Crystals that contain iron screened for a target degree of spin polarisation near the Fermi level

Which of 10 crystals that contain iron has a degree of spin polarisation near the Fermi level of 58.3 %, within 1.0 %? The degree of spin polarisation near the Fermi level is calculated for one candidate at a time, with LDA in the unnamed plane-wave code. The geometries entering these calculations come from an earlier relaxation with PBEsol.

The candidates and their known mean atomic mass are as follows.

<table>
<tr><th>candidate</th><th>structure</th><th>mean atomic mass (u)</th></tr>
<tr><td>Fe2Co3Cu3</td><td>P4mm</td><td>59.9</td></tr>
<tr><td>FeCoNiPt</td><td>Pmmm</td><td>92.1</td></tr>
<tr><td>Fe2Co3Ag3</td><td>P4mm</td><td>76.5</td></tr>
<tr><td>FeSn</td><td>P2_13</td><td>87.3</td></tr>
<tr><td>FePb</td><td>P2_13</td><td>131.5</td></tr>
<tr><td>Fe2Co3Au3</td><td>P4mm</td><td>109.9</td></tr>
<tr><td>Fe3CoPd3</td><td>I4mm</td><td>78.0</td></tr>
<tr><td>MnFe2Ni5</td><td>C222</td><td>57.5</td></tr>
<tr><td>FeRuBi2O6</td><td>P4/mmm</td><td>67.1</td></tr>
<tr><td>FeGe</td><td>P2_13</td><td>64.2</td></tr>
</table>

The choice is guided by earlier results for crystals that contain iron, which show that those with a higher mean atomic mass mostly have a higher degree of spin polarisation near the Fermi level.

1. We begin with FePb, which gives 64.7 %.
2. The result exceeds the target. The next candidate therefore has a lower mean atomic mass: Fe2Co3Au3 (109.9 u), which gives 58.8 %.

This agrees with the target of 58.3 % within the tolerance, which identifies the crystal sought after two runs.